Searching crystals that contain gallium for a chosen band gap

Using GPAW with HSE06@PBE, the band gap is calculated for one candidate at a time, to find which of 16 crystals that contain gallium has a value of 2.121 eV, within 0.100 eV. A separate method, PBEsol, was used to relax the crystal structures before these calculations were made. The following table gives the mean atomic mass of all candidates, which is known beforehand.

<table>
<tr><th>candidate</th><th>structure</th><th>mean atomic mass (u)</th></tr>
<tr><td>Al2GaInO6</td><td>Pm</td><td>33.45</td></tr>
<tr><td>Li5GaTeN2</td><td>P4/mmm</td><td>28.89</td></tr>
<tr><td>Sr2GaSbO6</td><td>Fm-3m</td><td>46.27</td></tr>
<tr><td>GaBiO3</td><td>cubic perovskite</td><td>65.34</td></tr>
<tr><td>Ga6SbAsP4</td><td>Cm</td><td>61.58</td></tr>
<tr><td>YAl2GaN4</td><td>P-42m</td><td>33.58</td></tr>
<tr><td>KGaGeO4</td><td>P6_3</td><td>35.06</td></tr>
<tr><td>Ga5InAsP5</td><td>Cm</td><td>57.77</td></tr>
<tr><td>GaInTl2Se4</td><td>I-42m</td><td>113.65</td></tr>
<tr><td>Zn2Al3GaO8</td><td>Cm</td><td>29.24</td></tr>
<tr><td>AlGaS3</td><td>R-3</td><td>38.58</td></tr>
<tr><td>Al2Ga2AsP3</td><td>Pm</td><td>45.16</td></tr>
<tr><td>GaN</td><td>rock salt</td><td>41.87</td></tr>
<tr><td>Al3Ga3As2P4</td><td>Cm</td><td>46.99</td></tr>
<tr><td>Al3Ga2P5</td><td>C2</td><td>37.53</td></tr>
<tr><td>ZnGa6SiN8</td><td>P-42m</td><td>38.99</td></tr>
</table>

Earlier results for crystals that contain gallium show that those with a higher mean atomic mass mostly have a lower value of the band gap. This was used to guide the choice of candidates.

For the first candidate, Sr2GaSbO6, the calculated band gap is 2.805 eV.

The result lies above the target, so Ga5InAsP5 is tried next, as its mean atomic mass is higher (57.77 u). It gives 1.167 eV.

A straight line through the two latest results points to a mean atomic mass near 51.07 u. The remaining candidate closest to this is Al3Ga3As2P4 (46.99 u). The calculation yields 2.054 eV.

This is within the tolerance of the target, so this crystal is the one that was looked for.